# A search over biaxial strain in the (001) plane for the wanted mean nearest-neighbour distance of Sn (I4_1/amd)

Take Sn (I4_1/amd). We change its biaxial strain in the (001) plane until the mean nearest-neighbour distance is 2.999 Å, within 0.003 Å. The calculations are PET-OMAD-S, done in UPET. The catch is that runs exist for -2.4, -1.6, -0.8 and 0 % and for nothing in between.

The first run is at 0 %. It gives 3.020 Å.

Right now we are too high. From physics, stretching a crystal usually moves its atoms apart. So the next run should use -1.6 %. That run gives 2.977 Å.

Use the last two points for a linear estimate. That gives about -0.78 %. The available setting nearest to it is -0.8 %, with 2.999 Å.

This is close enough to 2.999 Å. We are done, after three runs.